Task: find, among 12 films with (100) faces, a crystal whose electron affinity is 4.28 eV (tolerance 0.07 eV). Method: optB86b-vdW, program: VASP, one candidate per run. The structures used here are those relaxed with r2SCAN.

Earlier calculations give the band gap for each candidate, as listed below.

| candidate | crystal structure | film | band gap (eV) |
|---|---|---|---|
| PbHBrO(100) | Pnma | 10.9 Å | 2.791 |
| B3Sb2As(100) | Imm2 | 3.6 Å | 0.916 |
| BaZn2P2(100) | I4/mmm | 7.9 Å | 0.370 |
| Al2BAsP2(100) | I-4m2 | 7.3 Å | 0.170 |
| Si3GeSn2(100) | Imm2 | 8.2 Å, H-capped | 0.642 |
| Cd3SeS2(100) | Imm2 | 10.4 Å | 1.392 |
| Zn5TeS4(100) | I-4m2 | 7.8 Å | 1.376 |
| Si3Ge(100) | Pmn2_1 | 7.8 Å, H-capped | 1.722 |
| IrSnSe(100) | P2_1/c | 11.8 Å | 0.182 |
| AlInP2(100) | P-4m2 | 6.0 Å | 0.500 |
| SnPb2Se3(100) | I4/mmm | 8.6 Å | 0.842 |
| Li2MgZrO4(100) | I-4m2 | 10.5 Å | 3.090 |

In earlier results for films with (100) faces, the band gap and the electron affinity mostly move in opposite directions: a larger band gap, a smaller electron affinity. This trend guides the search among the candidates. For Zn5TeS4(100), the first candidate, the calculated electron affinity is 3.81 eV. To raise the result, SnPb2Se3(100) is taken next, with a smaller band gap of 0.842 eV. It gives 3.90 eV. Since the value is below the target, we move to a smaller band gap and take BaZn2P2(100), whose band gap is 0.370 eV. The result is 3.59 eV. For BaZn2P2(100), the value moved away from the target. This shows that the band gap is not the only factor. We continue. Since the value is below the target, we move to a smaller band gap and take Al2BAsP2(100), whose band gap is 0.170 eV. The result is 4.87 eV. The linear estimate from the last two results is a band gap of about 0.262 eV. The closest remaining candidate is IrSnSe(100), at 0.182 eV, which gives 4.23 eV. This crystal meets the target 4.28 eV within the tolerance, so it is the one sought. The search ends after five runs.